We want to find the share of Cd replaced by Nb at which CdSe (wurtzite) attains a lattice parameter a of 4.387 Å, to within 0.001 Å. This is done with a series of calculations using SevenNet-l3i5 in SevenNet. A run is possible at each of 0, 5.56, 12.5 and 25 %, and these are the only settings we can use.

Starting at 0 %, we obtain 4.392 Å. The first run already used a setting at one end of the available range, and its value came out too high. Only settings on one side of it are therefore left to try, so the search moves on to 12.5 %, which gives 4.382 Å.

From the last two points, a straight line hits the target at about 6.3 %. Running at 5.56 %, as close as the settings allow, yields 4.387 Å. Since this is within the tolerance, no further runs are needed, and the search ends after three runs.